## Finding the pressure that gives LaYO3 (P3m1) the wanted volume per atom

Task: find the pressure at which the volume per atom of LaYO3 (P3m1) reaches 14.407 Å³, within 0.100 Å³. We answer this with PBEsol calculations in VASP 6.6.1. Only the settings 0, 5, 10 and 20 GPa can be used for the runs.

At 0 GPa, the first run gives 14.625 Å³.

With 5 GPa we get 14.104 Å³. We chose this setting because the last value was too high and pressure lowers the volume per atom.

The search ends without a match. The results for 0 GPa and 5 GPa enclose 14.407 Å³, but both miss the tolerance. We report 0 GPa, which gives 14.625 Å³. A straight line between the two points gives roughly 2.1 GPa.